## Finding the biaxial strain in the (100) plane at which Zn2TeSe (P2) attains a chosen volume per atom

This section concerns the biaxial strain in the (100) plane needed for the volume per atom of Zn2TeSe (P2) to reach 22.9 Å³, within a tolerance of 0.1 Å³. I ran PBEsol calculations in the unnamed plane-wave code at successive settings. Calculations can be carried out only at the following settings: -1.2, 0, +1.2 and +2.4 %.

I started the search at 0 %, which gave 22.6 Å³.
The value obtained so far was too low. Since stretching a crystal usually gives it more volume, I chose +1.2 % as the next setting, which gave 22.9 Å³.
This is close enough to 22.9 Å³ to fall within the tolerance, so no further runs were needed.